One of 15 crystals of three elements with an elastic constant C33 of 782.8 GPa, within a tolerance of 20.0 GPa, is sought. The candidates are calculated in turn with PET-OMAD-S, using UPET 0.3.1.

Earlier calculations provide the mean nearest-neighbour distance for every candidate. These values are collected in the following table.

| candidate | structure | mean nearest-neighbour distance (Å) |
|---|---|---|
| CsLiTe | P4/nmm | 3.1535 |
| Ru6WMo | P-6m2 | 2.6716 |
| Mg2AsH | P4/mmm | 2.2711 |
| Sc3Si2Cl | P-3m1 | 2.6582 |
| K2PtC2 | P-3m1 | 2.0931 |
| Ta2VC3 | P-3m1 | 2.1530 |
| GaAlAs2 | I-42d | 2.4564 |
| Si5GeC4 | P3m1 | 1.9364 |
| CaMgTe2 | P3m1 | 2.8467 |
| ZrSi4C5 | R3m | 1.9180 |
| MgHgS2 | R3m | 2.4709 |
| SrMg2As2 | P-3m1 | 2.7687 |
| AlGa3Sb4 | R3m | 2.6468 |
| KCdBi | P4/nmm | 3.2092 |
| AlCN2 | P6_3/mmc | 1.4681 |

Earlier results for crystals of three elements show that those with a larger mean nearest-neighbour distance mostly have a lower elastic constant C33. This is used to guide the choice of candidates.

A value of 42.6 GPa results for CaMgTe2, the first candidate.

This result is too low, so a crystal with a smaller mean nearest-neighbour distance is taken next: AlCN2, with a mean nearest-neighbour distance of 1.4681 Å. It gives 777.4 GPa.

This crystal is therefore the one that was sought, and the search ends.